We want to know at what biaxial strain in the (001) plane the volume per atom of ZnF2 (rutile) comes to 11.470 Å³, give or take 0.020 Å³. To find out, we run PBEsol+D3 in SIESTA 5.4.2. You can pick from 0, +1, +2 and +3 %, and no other settings are possible for the runs.

We start at +2 % and get 11.707 Å³. The result so far is too high. Since stretching a crystal usually gives it more volume, the next run uses +1 %, which gives 11.575 Å³.

From the last two runs, a linear estimate puts the target at roughly +0.2 %. We run at 0 %, as close as we can get, and obtain 11.466 Å³. This is within the tolerance of the target, so the search stops here.